The aim is to find, among 10 crystals of two elements, one with a maximum zone-centre phonon frequency without LO shift of 142.3 cm⁻¹, within 7.0 cm⁻¹. We calculate the maximum zone-centre phonon frequency without LO shift for one candidate at a time with AM05 in SIESTA. The mean atomic mass is already known for every candidate and is listed below.

| candidate | mean atomic mass (u) |
|---|---|
| InTe (rock salt) | 121.2 |
| In2Au (antifluorite) | 142.2 |
| YP (rock salt) | 59.9 |
| NiRu2 (P-3m1) | 86.9 |
| MgIn (P4/mmm) | 69.6 |
| In2Ag (antifluorite) | 112.5 |
| SiGe (zinc blende) | 50.4 |
| ZnSe (zinc blende) | 72.2 |
| ScN (rock salt) | 29.5 |
| In2Cu (antifluorite) | 97.7 |

Earlier results for crystals of two elements show that those with a higher mean atomic mass mostly have a lower maximum zone-centre phonon frequency without LO shift. This helps decide which candidate to try next.

1. The first candidate is MgIn, with a maximum zone-centre phonon frequency without LO shift of 214.1 cm⁻¹.
2. Too high. We move to a higher mean atomic mass and try In2Cu (97.7 u), which gives 168.5 cm⁻¹.
3. Drawing a straight line through the last two points, the target should sit near a mean atomic mass of 113.8 u. In2Ag is nearest among those left, with 112.5 u, and comes out at 137.8 cm⁻¹.

So this is the crystal we were looking for.